Which of 11 crystals that contain gallium comes to a Debye temperature of 608.4 K, within 20.0 K, was determined through successive PET-MAD-S 1.6 calculations in UPET, one candidate per run.

Values of the volume per atom from earlier calculations are available for all candidates and are given in the table.

```
candidate    structure  volume per atom (Å³)
Sc3Al3Ga2N8       P3m1                  12.1
GaInCu2Se4       I-42m                  23.2
Ga3BP4           P-43m                  17.8
Ga6Sb3As2P          Pm                  25.3
Y2GaIn3N6           Cm                  15.7
Cs2LiGaH4F2       C2/m                  16.7
GaInBiAs         P-4m2                  30.1
Ga3In2AsN4          P1                  14.8
Ga6SbAs3N2        P3m1                  19.7
Ga13C2            R-3m                  19.5
ScAlGaN3          I4mm                   9.7
```

The choice was guided by earlier results for crystals that contain gallium, in which a larger volume per atom usually accompanied a lower Debye temperature. For GaInBiAs, the first crystal calculated, the Debye temperature is 206.9 K. The result lies below the target, and the search moves to a smaller volume per atom. For Ga3BP4 (17.8 Å³) the calculation yields 511.7 K. The straight line connecting the two most recent results reaches the target at a volume per atom of about 13.9 Å³, so Ga3In2AsN4, with 14.8 Å³, is calculated next. It gives 443.1 K. Against the general tendency, Ga3In2AsN4 lies further from the target, indicating that other factors besides the volume per atom play a part. As the value is below the target, ScAlGaN3 is chosen next for its smaller volume per atom of 9.7 Å³, and it gives 855.5 K. A linear estimate from the two latest results places the target near a volume per atom of 12.8 Å³. The nearest remaining crystal is Sc3Al3Ga2N8 (12.1 Å³), which yields 617.9 K. This crystal is therefore the one that was sought, and the search ended there.